For ZnGeN2 (Pna2_1), the aim is to find the biaxial strain in the (001) plane at which the density comes to 6.176 g/cm³ within 0.020 g/cm³. Calculations with LDA, carried out in SIESTA, settle the matter. It should be kept in mind that the available settings are restricted to 0, +1.5, +3 and +4.5 %, and no calculation can be performed between or beyond them.

The first run, at +4.5 %, gives 5.796 g/cm³. It is known that stretching a crystal usually lowers its density. With the current value too low, this fixes the side on which the search must continue, and the run with +3 % returned 5.920 g/cm³. On a linear estimate based on the last two runs the target lies at roughly −0.1 %. Of the settings available, 0 % comes closest, and there the result is 6.187 g/cm³. The result falls within the tolerance of the target, and the search is complete after three runs.